Which share of Cd replaced by Zn gives Cd3Se2S (R3) a band gap of 1.5 eV, to within 0.1 eV? We find out by calculating with PBE in CP2K 2026.2. Before these calculations, we relax the crystal structures with a different method, r2SCAN. Here the calculations cover 0, 16.7, 66.7, 83.3 and 100 % and no other settings.

Running first at 16.7 %, we get 0.8 eV. That is too low, and one run doesn't tell us which way to go, so we try 83.3 % next, which gives 1.2 eV. That step goes the right way but not far enough, so we push on to 100 %, which gives 1.5 eV. So 100 % is our answer, with 1.5 eV. It takes three runs to get there.

This table collects the runs described above, in the order we did them.

```
share replaced (%)  band gap (eV)
16.7                          0.8
83.3                          1.2
100                           1.5
```